At which biaxial strain in the (111) plane does the mean nearest-neighbour distance of AlF3 (ReO3 type) reach 1.8208 Å, within 0.0008 Å? We answer this with MACE-MPA-0 calculations in MACE. Only the settings -0.75, 0, +0.75 and +1.5 % are available for runs.

At +1.5 %, the first result is 1.8324 Å. Because stretching a crystal usually moves its atoms apart, a value that is too high points to 0 %. That run gives 1.8211 Å. This meets the target within the tolerance, and the search ends.